The question addressed is at which strain along [0001] under uniaxial stress the volume per atom of MoSe2 (P6_3/mmc) reaches 19.991 Å³, within 0.030 Å³. This is answered by rev-vdW-DF2 calculations in VASP. For this question, results can be obtained at -3, -2, -1 and 0 % only.

A first run was made at -2 %, giving 20.142 Å³. It is known that stretching a crystal usually gives it more volume. As the current value is too high, -3 % is chosen for the next run, and a value of 19.970 Å³ is obtained. The value is accepted, since it falls within the tolerance of the target. The search ends after two runs. Interpolation between the runs places the exact value of 19.991 Å³ at about -2.88 %.